Our question is at what share of Cs replaced by Rb the mean nearest-neighbour distance of Cs2O (R-3m) reaches 2.738 Å, allowing a tolerance of 0.003 Å. To answer it, we run calculations with PBEsol in VASP. Only 0, 25, 62.5 and 87.5 % are available as settings for the runs, and any answer must be chosen from among them.

At 0 %, the starting point of the search, the result is 2.821 Å. Since the first run sat at the edge of the available settings and its value was too high, all remaining candidates lie on one side. Of these, 62.5 % comes next, and it gives 2.744 Å. We moved the right way, but the target has not been reached yet. The next run, further on at 87.5 %, gives 2.737 Å. This is close enough to 2.738 Å to count as a match, so no further runs are needed. In total we made three runs. By interpolating between our results, we find that exactly 2.738 Å corresponds to about 83.9 %.